The question addressed here is which of 16 crystals that contain molybdenum has a formation energy of -2.26 eV/atom, within 0.09 eV/atom. The formation energy is calculated with PBEsol in VASP for one candidate at a time. Each candidate's mean atomic mass is available beforehand and is given in the following table.

| candidate | structure | mean atomic mass (u) |
|---|---|---|
| WMoSi4 | P4/nmm | 65 |
| In2WMoAs2 | C2/m | 110 |
| Mg2CrMoO8 | Amm2 | 27 |
| NbPt4W6Mo | Pm | 173 |
| Ta2MoCN2 | Amm2 | 83 |
| AgMo3 | Pm-3n | 99 |
| Re7Mo3 | P3m1 | 159 |
| MoSnTe2S2 | Imm2 | 89 |
| Ti3Mo2N5 | I4/mmm | 41 |
| NbMo3 | Cmmm | 95 |
| ZrMoCN | P-3m1 | 53 |
| KMoSO | R3m | 46 |
| WMoO6 | Cmm2 | 47 |
| Hf2Mo3C5 | R-3m | 70 |
| AlWMo3S8 | R3m | 58 |
| TiAl6Mo | C2/m | 38 |

For crystals that contain molybdenum, earlier results indicate that a higher mean atomic mass mostly comes with a higher formation energy. This relation is used to direct the search.

The search begins with Ta2MoCN2, whose formation energy comes out as -0.88 eV/atom.

With the value too high, the next choice is TiAl6Mo, which has a lower mean atomic mass of 38 u and gives -0.37 eV/atom.

The outcome for TiAl6Mo goes against the rule of thumb, since it lies further from the target, and so the mean atomic mass cannot be all that matters. The search carries on. With the value too high, the next choice is Mg2CrMoO8, which has a lower mean atomic mass of 27 u and gives -2.29 eV/atom.

This crystal is therefore the one that was sought, and the search ends here.